# Selecting from crystals of four elements on the basis of effective electron mass

Which of 12 crystals of four elements has an effective electron mass of 0.461 mₑ, within 0.020 mₑ? The effective electron mass is calculated with LDA in SIESTA for one candidate at a time. For each candidate, earlier calculations give the minimum direct gap shown in the table.

```
candidate    structure  minimum direct gap (eV)
Li2TaNbO6       P4/mmm                    1.929
MgZnW2O8            P2                    3.117
Al3In2As3P2        R3m                    1.002
ZnInPTe            R3m                    0.516
TiSnPb2O6         I4mm                    2.611
AlGaIn2N4           Pm                    0.854
AlAgSeS             Cc                    1.611
ZrHfSn2O8          I-4                    3.149
Ga2BSbAs2         P3m1                    0.860
KBa2BrO6         Fm-3m                    1.387
Mg4TeSe2S           Cm                    2.020
MgHgTeSe           R3m                    0.338
```

The choice is guided by earlier results for crystals of four elements: in these, a larger minimum direct gap mostly comes with a larger effective electron mass.

1. To begin with, Mg4TeSe2S is calculated and yields 0.188 mₑ.
2. Next, because the value is too low, comes TiSnPb2O6, whose minimum direct gap of 2.611 eV is larger. Its result is 0.308 mₑ.
3. Too low a result calls for a larger minimum direct gap, and MgZnW2O8, with 3.117 eV, gives 1.611 mₑ.

Taken together, the results so far and the rule guiding the search place the sought crystal at a minimum direct gap between 2.611 eV and 3.117 eV. None of the candidates not yet computed falls in that range, so the search closes after three runs without a match. The nearest value came from TiSnPb2O6, at 0.308 mₑ.